### Screening crystals that contain lithium by density

Among 11 crystals that contain lithium, we look for a density of 4.644 g/cm³, within 0.200 g/cm³. Calculations with PBEsol in the unnamed plane-wave code test the candidates one after another. Known beforehand is the mean atomic mass of each candidate:

| candidate | mean atomic mass (u) |
|---|---|
| LiNbO3 (R3c) | 29.6 |
| LiNbS3 (R3c) | 39.2 |
| LiIO3 (P6_3) | 36.4 |
| Li2ZrF6 (P-31m) | 24.3 |
| LiLuRhSb (F-43m) | 101.6 |
| LiYRhSb (F-43m) | 80.1 |
| LiTaO3 (cubic perovskite) | 47.2 |
| Li2PbF6 (P321) | 37.2 |
| LiInSe2 (I4_1/amd) | 69.9 |
| Li9BiSb2 (Immm) | 42.9 |
| LiNbSe3 (R3c) | 67.4 |

A rule from earlier results applies to crystals that contain lithium. Those with a higher mean atomic mass mostly have a higher density. So the mean atomic mass guides the choice.

The search begins with LiLuRhSb. It gives 9.909 g/cm³. Too high. We move to a lower mean atomic mass and pick LiIO3 (36.4 u). The result is 4.680 g/cm³. The result matches 4.644 g/cm³ within the tolerance. The search among the crystals stops here.